## Finding the share of Mg replaced by Zn that sets the lattice parameter a of MgF2 (P4_2/mnm)

We look for the share of Mg replaced by Zn at which MgF2 (P4_2/mnm) has a lattice parameter a of 4.6456 Å, within 0.0040 Å. The runs use r2SCAN in the unnamed code. The search is limited to 0, 25, 50, 75 and 100 %. Runs at other settings are not possible.

A first calculation at 75 % returns 4.6839 Å. Above target. With only one run the direction is unclear, so we test 25 %, which gives 4.6437 Å.

This lies within the tolerance of the target. The search took two runs. Exactly 4.6456 Å would need about 27.4 %, by interpolation between runs.